We searched 13 crystals of space group Cm for one with a longitudinal speed of sound of 5.145 km/s, within 0.090 km/s, calculating the longitudinal speed of sound of each candidate in turn with MACE-MPA-0 in MACE 0.3.16.

For each candidate, the mean nearest-neighbour distance was available from previous calculations. These values are listed here.

\begin{tabular}{lr}
\hline
candidate & mean nearest-neighbour distance (Å) \\
\hline
Li3Al2GaO6 & 1.8006 \\
V3MnAl2B4 & 2.0429 \\
Al5CoPt & 2.5401 \\
TaVN & 2.0357 \\
ZrHfTi2N4 & 2.1609 \\
Ge4SN4O & 1.8637 \\
Ta3Nb4VC8 & 2.2215 \\
Y3ScGaInN6 & 2.2580 \\
HfSi3Ge2C2 & 2.0594 \\
AlGa7As7P & 2.4575 \\
Co2NiPt5Si8 & 2.3397 \\
MgHgS2 & 2.5012 \\
YAs3O8 & 1.8963 \\
\hline
\end{tabular}

The choice of the next candidate followed earlier results for crystals of space group Cm, in which a larger mean nearest-neighbour distance was mostly accompanied by a lower longitudinal speed of sound. The first candidate was YAs3O8, whose longitudinal speed of sound came out at 5.622 km/s. Since the value was too high, the next candidate had a larger mean nearest-neighbour distance. This was V3MnAl2B4, with a mean nearest-neighbour distance of 2.0429 Å, and it gave 9.182 km/s. V3MnAl2B4 did not follow the rule of thumb, and its result ended further from the target. The mean nearest-neighbour distance therefore did not fully decide the outcome, and we carried on. With the result too high, we chose Al5CoPt, whose mean nearest-neighbour distance of 2.5401 Å was larger. Its calculation gave 5.198 km/s. This crystal met the requirement, and no further candidates were checked.